The target is a minimum direct gap of 0.668 eV, within 0.100 eV. The candidates are 11 crystals of three elements. Each run uses PBEsol in FLEUR on one candidate. Atomic positions and cells were relaxed beforehand with PBE.

The following table gives the mean atomic mass of each candidate, known beforehand.

```
candidate  structure  mean atomic mass (u)
LiBC        P6_3/mmc                  9.92
Al2InN3        P-3m1                 35.13
GaInO3           R32                 46.51
HgPbTe2         P3m1                165.75
ZnHgS2           R3m                 82.52
Al2SbAs        P-4m2                 62.66
Li7AgO4         R-3m                 18.37
Zr3HfO8        P-4m2                 48.35
Ru4Si3Ge          R3                 70.15
CaBi2O4       spinel                 74.58
CdPb3S4         R-3m                107.78
```

The choice of candidates is guided by earlier results. For crystals of three elements, those with a higher mean atomic mass mostly have a smaller minimum direct gap.

Candidate 1 is LiBC, with a minimum direct gap of 1.336 eV. The result is too high. So the search turns to a higher mean atomic mass. The choice is Al2InN3, at 35.13 u. Its result is 2.673 eV. The value for Al2InN3 moved away from the target. This shows that the mean atomic mass is only part of the picture. The search proceeds. Because the value is too high, the search turns to CdPb3S4, which has a higher mean atomic mass (107.78 u). The calculation gives 0.617 eV. The result matches the target of 0.668 eV within the tolerance. The search ends with this crystal.